To find a crystal among 8 crystals of space group Pm with a density of 4.82 g/cm³ to within 0.20 g/cm³, sequential PBE calculations were carried out in VASP.

The mean atomic mass, already known for every candidate, is listed in the following table.

| candidate | mean atomic mass (u) |
|---|---|
| YScBN3 | 31 |
| AlGaBiP | 84 |
| Ni3PdGe4 | 72 |
| BaSrVSbO6 | 49 |
| NiPd2PtSi4 | 72 |
| PtIrSiGe | 122 |
| Si2Ge3SnN8 | 36 |
| Ca4SeS3O12 | 26 |

Previous results on crystals of space group Pm showed the mean atomic mass and the density mostly rising together, those with a higher mean atomic mass having a higher density. This guided the search.

1. The calculation for YScBN3, the first candidate, yielded 3.96 g/cm³.
2. Since the value fell short of the target, the next candidate was chosen with a higher mean atomic mass. The calculation for Si2Ge3SnN8 (36 u) yielded 4.77 g/cm³.

The result met the target of 4.82 g/cm³ within the tolerance, and this crystal was taken as the one sought.